Among 14 point defects in crystals that contain bismuth, we seek one with a maximum gap near the Fermi level of 2.02 eV ± 0.07 eV, computing candidates in turn with r2SCAN+D3(BJ) using VASP. Each candidate's distance to the site's neighbours, taken from earlier calculations, is listed in the table.

\begin{tabular}{lrrr}
\hline
candidate & crystal structure & defect & mean distance to neighbours (Å) \\
\hline
BiSbTeSe2 & R3m & 14.3\% Ti & 2.7577 \\
BiSbTe2S & R3m & Pb-doped, cell of 35 atoms & 3.0675 \\
BiSCl & Pnma & 25\% Sb & 3.0117 \\
CuBiSCl2 & Cmcm & 25\% Zr & 2.6789 \\
BiSbTe3 & R3m & 14.3\% Pb & 3.2114 \\
Bi2BrClO2 & P4mm & Pb-doped, cell of 24 atoms & 2.3870 \\
BiSbTe2Se & P2/m & 12.5\% I & 3.2172 \\
Bi2Sb2Te5Se & Cm & Sn-doped, cell of 30 atoms & 3.1011 \\
Bi4As2Se3 & P-3m1 & Sn-doped, cell of 36 atoms & 3.0355 \\
Bi4Se3 & R-3m & Sn-doped, cell of 28 atoms & 2.9935 \\
AgBiSCl2 & Cmcm & Ge-doped, cell of 30 atoms & 2.9855 \\
BiI & C2/m & Sn-doped, cell of 24 atoms & 2.9714 \\
BiSI & Pnma & Hf-doped, cell of 24 atoms & 2.4277 \\
BiS2 & C2/m & Sb-doped, cell of 36 atoms & 2.7100 \\
\hline
\end{tabular}

Earlier results show that point defects in crystals that contain bismuth with a larger distance to the site's neighbours mostly have a smaller maximum gap near the Fermi level. The selection follows this trend.

For Pb-doped BiSbTe2S, the first candidate, the maximum gap near the Fermi level is 0.49 eV. Too low. A smaller distance to the site's neighbours is needed, so Hf-doped BiSI (distance to the site's neighbours 2.4277 Å) is calculated, giving 2.03 eV. This crystal fulfils the requirement, and the search is complete after two runs.